The aim was to find the biaxial strain in the (001) plane at which the band gap of HfSnO4 (Cmmm) came to 1.79 eV, within 0.01 eV. The runs used PBEsol in SIESTA. Only a fixed set of settings was available for the simulations: 0, +0.8, +1.6 and +2.4 %.

At 0 %, the starting point, the result was 1.93 eV.

Since the first run, at one end of the settings, had landed too high, the remaining candidates all lay on one side of it. The calculation at +1.6 % followed and returned 1.80 eV. That settled it. The result lay within the tolerance, and two runs had been enough.